For Al2AsP (Pmn2_1), the uniaxial stress depends on the strain along [010] under uniaxial stress. The search seeks a uniaxial stress of 2.7 GPa, within 0.2 GPa. The calculations use MACE with MACE-MPA-0. Runs can be made at -2.4, -1.2, +1.2 and +2.4 % only.

The first run, at +1.2 %, gives 1.3 GPa.

So far the value was too low. The search moved to +2.4 % because more stretching needs more tensile stress. This run gave 2.6 GPa. The result lies within the tolerance. No further runs were needed.